# Dependence of the volume per atom of GeSnSe2 (R-3m) on biaxial strain in the (0001) plane

The aim is to find the biaxial strain in the (0001) plane at which the volume per atom of GeSnSe2 (R-3m) reaches 23.63 Å³, within 0.02 Å³. This is determined with PET-OMAD-S calculations in UPET. Runs are available at -1, -0.5, 0, +0.5 and +1 % and at no intermediate or further settings.

Starting at 0 %, the calculated value is 23.77 Å³. The result so far is too high. Since stretching a crystal usually gives it more volume, the next run used -1 %, which gave 23.51 Å³. The straight line through the two most recent results crosses the target at about -0.54 %. At -0.5 %, the nearest setting available, the result is 23.64 Å³. Since this is close enough to 23.63 Å³, the search is complete.